### Searching films with (001) faces that contain iodine for a target minimum direct gap

Our goal is a minimum direct gap of 4.5 eV, within 0.1 eV, among 10 films with (001) faces that contain iodine. We run r2SCAN in VASP 6.6.1 on one candidate at a time.

From earlier calculations we already know the mean nearest-neighbour distance of every candidate. The values are collected here:

| candidate | crystal structure | film | mean nearest-neighbour distance (Å) |
|---|---|---|---|
| CaI2(001) | Pnnm | 11.4 Å | 3.07 |
| Cd2P3I(001) | C2/c | 3.7 Å | 2.43 |
| CsBaI3(001) | Pnma | 10.1 Å | 3.53 |
| CsI3(001) | Pnma | 15.7 Å | 3.15 |
| RbI(001) | – | 8 Å, Rb at the surface | 3.63 |
| La3SiI5(001) | P-1 | 9.1 Å | 3.00 |
| NaI(001) | rock salt | 12.8 Å | 3.18 |
| TlI(001) | – | 8 Å, Tl at the surface | 3.19 |
| AuTeI(001) | P2_1/c | 14.3 Å | 2.65 |
| CsI(001) | – | 8 Å, Cs at the surface | 3.82 |

Within films with (001) faces that contain iodine, earlier results link the two properties. Crystals with a larger mean nearest-neighbour distance mostly have a larger minimum direct gap, and we pick the next candidate with this in mind.

1. First we calculate AuTeI(001) and get 1.1 eV.
2. Too low. We pick CsBaI3(001), whose mean nearest-neighbour distance is larger at 3.53 Å, and obtain 4.2 eV.
3. The last two results give a linear estimate of about 3.62 Å for the mean nearest-neighbour distance. Of the crystals still left, RbI(001) is closest at 3.63 Å. Its result is 4.5 eV.

Its value is close enough to 4.5 eV, which makes it the crystal we wanted. The search took three runs.